### Finding a target Young's modulus among crystals that contain hafnium

This section looks for a Young's modulus of 118.6 GPa, within 9.0 GPa, among 14 crystals that contain hafnium. We compute the Young's modulus of each candidate separately, with PET-OMat-S in UPET.

The following table lists the formation energy of the candidates. All values come from earlier calculations.

| candidate | structure | formation energy (eV/atom) |
|---|---|---|
| Zr3HfN4 | P4/mmm | -1.81 |
| HfVN2 | R3m | -1.17 |
| Hf4ZnSn | C2/m | -0.22 |
| Hf2TiVN4 | P4mm | -1.59 |
| HfTiSi | P4/nmm | -0.72 |
| Hf2NiPtSi4 | Pm | -0.57 |
| Hf3W3Mo2N8 | Pm | -0.87 |
| ZrHfNi2Sn2 | R3m | -0.66 |
| Hf5TaSi2C4 | P-3m1 | -0.86 |
| Zr5Hf2CN6 | Cm | -1.72 |
| Hf2GeN4 | Pm | -1.03 |
| ZrHf4Ta5Si6 | P3 | -0.61 |
| CaHfCu10 | P6/mmm | -0.06 |
| HfV7N8 | P2/m | -1.12 |

For crystals that contain hafnium, a higher formation energy mostly goes with a lower Young's modulus. The search uses this trend to pick candidates. The first candidate is HfTiSi. Its Young's modulus comes out at 149.3 GPa. Since the result is too high, Hf2NiPtSi4 comes next. Its formation energy of -0.57 eV/atom is higher. The calculation gives 140.7 GPa. The last two results suggest, on a straight line, a formation energy of about -0.18 eV/atom. So Hf4ZnSn comes next, with -0.22 eV/atom. It gives 124.4 GPa. This crystal meets the target of 118.6 GPa. No more candidates need testing.